I ask at which strain along [1-100] under uniaxial stress the uniaxial stress of VB2 (P6/mmm) reaches 7.663 GPa, within 1.000 GPa, and answer this with PBEsol calculations in CP2K. Calculations were feasible at -1.6, -0.8, +0.8 and +1.6 % and at no other setting.

The initial run at −1.6 % gives a value of −10.815 GPa.

At this point my result was too low. It is known that more stretching needs more tensile stress, so the next setting I chose was +0.8 %, and it yielded 5.081 GPa.

Moving on in the same direction to +1.6 %, since the last step fell short, I find 9.959 GPa.

The search ended without a match. Between the adjacent settings +0.8 % and +1.6 %, the result passes through 7.663 GPa, but neither run falls within the tolerance. Of the two, +1.6 % comes closest with 9.959 GPa. Interpolating linearly, I estimate that the target corresponds to about +1.22 %.